# Screening single layers for a given in-plane Young's modulus

This section looks for an in-plane Young's modulus of 73.38 N/m, within 4.00 N/m, among 10 single layers. We compute the in-plane Young's modulus of each candidate separately, with PET-MAD-S 1.6 in UPET. The table below gives the mean nearest-neighbour distance of every candidate. These values come from earlier calculations.

| candidate | mean nearest-neighbour distance (Å) |
|---|---|
| Al2TeSe | 2.52 |
| In2TeSe | 2.72 |
| Nb3SnS8 | 2.49 |
| Mg3Br5Cl | 2.61 |
| Re2SeS3 | 2.40 |
| Zr4BrN4Cl3 | 2.31 |
| Ga2TeSe | 2.51 |
| NbSn3S8 | 2.53 |
| NaSbBr4 | 2.83 |
| Ga6TeSe3S2 | 2.43 |

Earlier results for single layers show that those with a larger mean nearest-neighbour distance mostly have a lower in-plane Young's modulus. This guides the choice of candidate.

We start with Nb3SnS8. The calculated in-plane Young's modulus is 64.60 N/m. The value falls short of the target. A smaller mean nearest-neighbour distance is called for. Ga6TeSe3S2 has 2.43 Å and gives 72.92 N/m. This is the crystal that was sought.